Which of 9 crystals of space group P4/mbm reaches a density of 12.165 g/cm³ within 0.200 g/cm³? We answer this by calculating each candidate in turn with r2SCAN in VASP.

For every candidate, we know the mean atomic mass in advance, as the table shows.

| candidate | mean atomic mass (u) |
|---|---|
| Cs3NiF5 | 61.4 |
| SiSeS | 46.4 |
| Li2Sn5 | 86.8 |
| CsGeI3 | 117.2 |
| YB4 | 26.4 |
| Hf3Ge2 | 136.1 |
| MgSc2Ga2 | 50.7 |
| Sc2Au2Sn | 120.5 |
| V3B2 | 34.9 |

The search draws on earlier results for crystals of space group P4/mbm, in which the density is mostly higher where the mean atomic mass is higher.

1. For Sc2Au2Sn, the first candidate, we obtain a density of 9.804 g/cm³.
2. Too low. The next candidate, Hf3Ge2, has a higher mean atomic mass (136.1 u) and yields 12.119 g/cm³.

It is the crystal the search is after, so no further candidate is checked.